Target: an effective electron mass of 0.534 mₑ, within 0.030 mₑ. Candidates: 10 crystals of space group P3m1. Each is calculated in turn with PBEsol, using VASP.

Earlier calculations give the minimum direct gap of each candidate:

```
candidate,minimum direct gap (eV)
Zn3PbS4,1.24
Mg6Cd2Se3S5,1.34
AgSbSO,1.46
ZnCdSnTe3,1.06
Ti3GeO8,3.51
Mg5HgSe2S4,1.21
WMoTeO9,1.57
MgCd5SeS5,0.94
Sc6AlGaN8,1.12
MgZn2HgS4,0.97
```

The choice uses a trend from earlier results for crystals of space group P3m1: where the minimum direct gap is larger, the effective electron mass is mostly larger.

1. The search starts with Zn3PbS4, which gives 0.636 mₑ.
2. To lower the result, the next crystal has a smaller minimum direct gap: ZnCdSnTe3, 1.06 eV, giving 0.415 mₑ.
3. A straight line through the last two results puts the target at a minimum direct gap of about 1.16 eV. Of those left, Sc6AlGaN8 (1.12 eV) is nearest and gives 0.517 mₑ.

The search is over: this is the crystal sought. Total: three runs.